# Tuning the lattice parameter a of Hf2CN (R-3m) through the share of C replaced by P

To find the share of C replaced by P at which Hf2CN (R-3m) attains a lattice parameter a of 3.240 Å, within 0.003 Å, we performed a series of PBEsol calculations with the unnamed plane-wave code. Since runs are possible only at 0, 6.25, 12.5 and 25 %, the answer is restricted to these values.

The first calculation, at 12.5 %, gives 3.253 Å. With the value above the target and only one run available, we probed the dependence with a calculation at 0 %, which gives 3.224 Å. The straight line defined by the last two results crosses the target at approximately 6.9 %, so the next run was made at 6.25 %, the nearest available setting. It yields 3.240 Å. This is close enough to the target of 3.240 Å to fall within the tolerance, which ended the search.